We want the strain normal to the plane of MoTeSe (P-6m2) to equal −0.9 %, within 0.1 %. The setting we vary is the biaxial strain in the (0001) plane. Each run is a rev-vdW-DF2 calculation in Quantum ESPRESSO 7.5. Keep in mind that only a few settings are available. They are -2, -1, +1 and +2 %.

First we try −2 %. We obtain 1.1 %. The current value is too high. Here the physics helps, since a crystal that is stretched in a plane usually gets thinner across it. The next setting is therefore −1 %. It gives 0.5 %. A linear estimate from the last two runs points to about +1.3 %. We cannot use that exact value. The closest setting is +1 %, and it gives −0.5 %. From the last two runs, a linear estimate gives about +1.8 %. The nearest available setting is +2 %. It yields −0.9 %. The target is reached at +2 %. The calculated value there is −0.9 %. We used four runs in total.